### The minimum direct gap of crystals that contain magnesium compared with a target value

Among 13 crystals that contain magnesium, a crystal with a minimum direct gap of 5.242 eV, within 0.200 eV, is sought. Calculations with HSE03 in VASP are carried out for one candidate after another. The structures used here were obtained beforehand by relaxation with r2SCAN.

For all candidates, the mean atomic mass is known beforehand. The values are listed below.

```
candidate,structure,mean atomic mass (u)
Sr2MgGe2O7,P-42_1m,38.1
MgS,zinc blende,28.2
CsMgCl3,P6_3/mmc,52.7
Mg5TeSeS3,Imm2,42.4
Mg3WO6,R-3,35.3
Sr2MgSn2O7,P-42_1m,45.7
Sr2MgSi2O7,P-42_1m,30.6
Mg2SiGeO6,Cm,24.5
Mg4Cd3O7,Imm2,39.0
Mg4As2Se,P-6m2,46.6
Sr2MgPb2O7,P-42_1m,60.5
MgHg4Te4Se,I-4,141.6
MgCo2O4,Pmmn,29.5
```

A trend known from earlier results for crystals that contain magnesium was used: a higher mean atomic mass mostly goes with a smaller minimum direct gap. The first candidate is Sr2MgSn2O7, and its minimum direct gap comes out as 3.696 eV. Since the value is too low, a candidate with a lower mean atomic mass is chosen. MgS (28.2 u) gives 4.305 eV. With the result too low, Mg2SiGeO6 is taken next, as its mean atomic mass of 24.5 u is lower. It gives 5.357 eV. Mg2SiGeO6 gives 5.357 eV and thus meets the target of 5.242 eV, after three runs in total.